Setting the volume per atom of Ga4Sb3P (P-43m) by strain along [111] under uniaxial stress

We need the strain along [111] under uniaxial stress that brings the volume per atom of Ga4Sb3P (P-43m) to 27.64 Å³, within 0.04 Å³. Runs are made with LAK in VASP 6.6.1. The calculations cover -4.5, -3, -1.5 and 0 %. No other settings are available.

We begin at 0 % and get 27.96 Å³. Current result: too high. From physics, stretching a crystal usually gives it more volume. So the search moves to -3 %. Result: 27.42 Å³. A linear estimate puts the target near -1.8 %. The run at -1.5 %, the nearest available, gives 27.67 Å³. This is within the tolerance. The search ends after three runs.

Table of all runs, in the order performed:

```
strain (%)  volume per atom (Å³)
0                          27.96
-3                         27.42
-1.5                       27.67
```